I searched 14 films that contain oxygen for an ionisation energy of 6.61 eV, allowing 0.10 eV. The calculations were made with r2SCAN in the unnamed plane-wave code, one candidate after another. For the structures themselves, I relied on an earlier relaxation with PBE. The table below lists the band gap of each candidate, as known from earlier calculations.

\begin{tabular}{lrrr}
\hline
candidate & crystal structure & film & band gap (eV) \\
\hline
SrTiO3(100) & I4/mcm & 5.6 Å & 3.5 \\
MgZn3CdGeO6(10-10) & – & 10 Å, Ge at the surface & 1.6 \\
SrCaTi2O6(100) & I-42m & 8.2 Å & 2.8 \\
KBrO3(11-20) & R3m & 18.1 Å & 4.5 \\
MgCoO2(100) & Pmn2\_1 & 4.9 Å & 0.8 \\
HgSnCO(11-20) & R3m & 3.6 Å & 1.0 \\
V2Cd2O7(110) & C2/m & 11.1 Å & 3.0 \\
SnO2(0001) & P3\_221 & 8.5 Å & 2.2 \\
MgZn3Cd2O6(100) & C2 & 15.2 Å & 1.2 \\
KLaHf2O6(100) & Imm2 & 11.7 Å & 4.2 \\
KSbO3(11-20) & R-3 & 11.0 Å & 2.8 \\
In3Cu5O4(100) & P2 & 4.5 Å & 0.5 \\
AlInO3(11-20) & R3m & 8.2 Å & 1.9 \\
LiNbO3(11-20) & R3c & 10.4 Å & 3.5 \\
\hline
\end{tabular}

Earlier results for films that contain oxygen show that those with a larger band gap mostly have a higher ionisation energy. I used this to guide the choice of candidates. The first candidate was SrTiO3(100), for which the ionisation energy came out as 5.71 eV. As the value was too low, I moved to KBrO3(11-20), whose band gap of 4.5 eV is larger. It gave 6.65 eV. This is the crystal sought. The search took two runs in total.